The task here is to pick out, from 12 crystals of three elements, one with an effective electron mass of 0.19 mₑ to within 0.02 mₑ. The effective electron mass is calculated one crystal after another, using PBE in SIESTA. From earlier calculations, the minimum direct gap of each candidate is already known:

```
candidate         structure  minimum direct gap (eV)
Li3PO4               I4/mmm                     2.78
AlGaS3                   Cm                     1.19
LiInTe2              I4/mcm                     0.47
Zn6TeS5                  Cm                     0.97
KTaO3      cubic perovskite                     2.74
GeSn3O8                  P2                     0.54
RbInTe2              I4/mcm                     1.24
Zr2SN2                P-3m1                     1.61
RbTlF4               P4/mbm                     2.70
Y2Ga3N5              I4/mmm                     0.54
Ag4Br3Cl              Pm-3m                     2.78
MgBe3O4                P3m1                     4.56
```

Among crystals of three elements, a larger minimum direct gap has mostly gone with a larger effective electron mass in earlier results, so the search uses that as a guide.

The first run is for KTaO3: 0.40 mₑ. The result is above the target, so the next candidate should have a smaller minimum direct gap. Zr2SN2 has 1.61 eV and comes out at 0.43 mₑ. Against the rule of thumb, Zr2SN2 moved away from the target. Minimum direct gap is a guide, not the whole story. To bring the value down, I turned to a crystal with a smaller minimum direct gap. That was LiInTe2, at 0.47 eV, which gave 0.21 mₑ. So this crystal is the one, and no further candidates need checking.